For SrCrO2 (P4/mmm), the biaxial strain in the (100) plane is sought at which the mean nearest-neighbour distance equals 2.1136 Å within a tolerance of 0.0006 Å. The calculations are done with PBEsol in VASP. Runs are possible at -1, 0, +1 and +2 %, and at no intermediate or other setting.

The first run, at 0 %, gives 2.1095 Å. With the value too low, the choice of the next setting follows from physics: stretching a crystal usually moves its atoms apart. The run at +2 % gives 2.1154 Å. A straight line through the last two runs reaches the target at about +1.4 %. The nearest available setting is +1 %, which gives 2.1122 Å. The target of 2.1136 Å lies between the results for +1 % and +2 %, which are neighbouring settings, but neither result is within the tolerance. The closer of the two is +1 %, with 2.1122 Å. A straight line between the two results reaches the target at about +1.4 %.